Which pressure gives HfTa3C4 (Pm-3m) a volume per atom of 11.16 Å³, within 0.01 Å³? We address this with r2SCAN calculations in VASP 6.6.1. Calculations are available only at 0, 2.5, 5 and 7.5 GPa.

We start at 0 GPa. This gives 11.41 Å³. The result to date is too high. The next step follows from the fact that pressure lowers the volume per atom. Setting 2.5 GPa gives 11.33 Å³.

We draw a straight line through the last two results. It reaches the target at about 7.8 GPa. At 7.5 GPa, the nearest option, we obtain 11.16 Å³. It matches 11.16 Å³ within the tolerance. The search ends after three runs.